# Finding a crystal with a given work function among films with (010) faces that contain germanium

This search looks among 11 films with (010) faces that contain germanium for a work function of 4.55 eV within 0.03 eV. Candidates are taken one by one, and each is calculated with PBEsol in GPAW 26.7.0.

The following table collects the mean nearest-neighbour distance of the candidates, as obtained in earlier calculations.

| candidate | crystal structure | film | mean nearest-neighbour distance (Å) |
|---|---|---|---|
| Nb2GeS(010) | Imm2 | 3.5 Å | 2.419 |
| Si4GeC(010) | Imm2 | 3.7 Å | 2.207 |
| SiGeSn2(010) | – | 8 Å, Ge at the surface | 2.610 |
| W2Si3Ge(010) | Amm2 | 4.6 Å | 2.550 |
| ScNbSiGe(010) | Pmc2_1 | 15.5 Å | 2.562 |
| SrCaGeSn(010) | – | 9 Å, Sr at the surface | 2.885 |
| NiIrSiGe(010) | Pmc2_1 | 17.8 Å | 2.344 |
| TiGe2(010) | Immm | 3.5 Å | 2.602 |
| Cu2GeSe3(010) | Imm2 | 5.8 Å | 2.334 |
| PdGe(010) | Pnma | 5.3 Å | 2.458 |
| NiIrGe2(010) | P2_1/m | 3.6 Å | 2.352 |

For films with (010) faces that contain germanium, earlier results suggest that the work function is mostly smaller where the mean nearest-neighbour distance is larger. We use this as a guide. The search begins with SrCaGeSn(010), for which the work function is 3.21 eV. Because the last result is too low, the next choice is NiIrGe2(010), a crystal with a smaller mean nearest-neighbour distance (2.352 Å). It gives 4.69 eV. From a straight line through the two most recent results, the target corresponds to a mean nearest-neighbour distance of about 2.402 Å. The closest remaining crystal is Nb2GeS(010) (2.419 Å), with a result of 4.66 eV. A linear estimate from the last two results places the target near a mean nearest-neighbour distance of 2.665 Å. The nearest remaining candidate is SiGeSn2(010) (2.610 Å), which yields 4.40 eV. We next take PdGe(010), whose mean nearest-neighbour distance of 2.458 Å is closest to the linear estimate of 2.500 Å from the last two results. It gives 4.56 eV. This matches the target of 4.55 eV within the tolerance, so this crystal is the one we were looking for, found after five runs.